# Solution: the biaxial strain in the (010) plane needed for a given minimum direct gap of SiGeSn2O8 (P1)

Problem: find the biaxial strain in the (010) plane for which the minimum direct gap of SiGeSn2O8 (P1) is 2.67 eV, within 0.01 eV. Method: calculations with PBEsol, carried out in GPAW with local orbitals. We are restricted to runs at -1.6, -0.8, 0, +0.8 and +1.6 %.

Starting at 0 %, we obtain 2.74 eV. The value lies above the target, but from one run we cannot tell which way to move. A run at -0.8 % gives 2.76 eV. This moved the value the wrong way. A run at +1.6 %, on the other side, gives 2.67 eV. This is within the tolerance of the target, so the search ends here.

The table below lists every run described above, in the order in which it was made.

\begin{tabular}{lr}
\hline
strain (\%) & minimum direct gap (eV) \\
\hline
0 & 2.74 \\
-0.8 & 2.76 \\
1.6 & 2.67 \\
\hline
\end{tabular}